Our task is to find the strain along [0001] under uniaxial stress that brings the mean nearest-neighbour distance of AlCuAg (P3m1) to 2.5898 Å, within 0.0030 Å. Each trial is a calculation with PBEsol, run in GPAW 26.7.0. Only a fixed set of settings can be run: -2.4, -1.2, 0, +1.2 and +2.4 %.

We start at +1.2 %. The result is 2.6191 Å.

Here the result is too high. Since stretching a crystal usually moves its atoms apart, we can tell where to look rather than guess. The next run uses -1.2 %, and it yields 2.5895 Å.

The result lies within the tolerance, so no further runs are needed.

An interpolation between the runs puts the exact value of 2.5898 Å at about -1.18 %.